The volume per atom of Si3Ge (P-4m2) is to reach 20.67 Å³ within 0.06 Å³. The biaxial strain in the (100) plane needed is found by calculations with PBEsol in VASP 6.6.1. Runs are possible only at 0, +1.2, +2.4 and +3.6 %.

First run at +3.6 % gives 21.82 Å³. +2.4 % comes next, because the value is too high and stretching a crystal usually gives it more volume. It yields 21.41 Å³. A straight line through the last two runs reaches the target at about +0.2 %. The nearest available setting, 0 %, gives 20.64 Å³. The search is complete after three runs, as this result lies within tolerance.